Locating the share of Si replaced by As at which WSi2 (I4/mmm) attains a given density of states near the Fermi level

For WSi2 (I4/mmm), the share of Si replaced by As is sought at which the density of states near the Fermi level equals 0.17 states/eV per atom to within 0.01 states/eV per atom. The calculations employ PBE and were run in Quantum ESPRESSO 7.5. It should be noted that results can be obtained only at 0, 5.56, 10 and 25 %.

The initial run was made at 0 % and produced 0.14 states/eV per atom.

The starting setting was the most extreme one available. Its value fell short of the target. Settings on the far side do not exist, so the search moved the other way. With 10 %, the value is 0.21 states/eV per atom.

A linear estimate from the last two results places the target at about 4.3 %. The run was made at 5.56 %, the closest setting available, and yielded 0.17 states/eV per atom.

The search is therefore complete, having required three runs in total.

The table below gives the complete record of runs, arranged in the order in which they were made.

| share replaced (%) | DOS within 0.4 eV of the Fermi level (states/eV per atom) |
|---|---|
| 0 | 0.14 |
| 10 | 0.21 |
| 5.56 | 0.17 |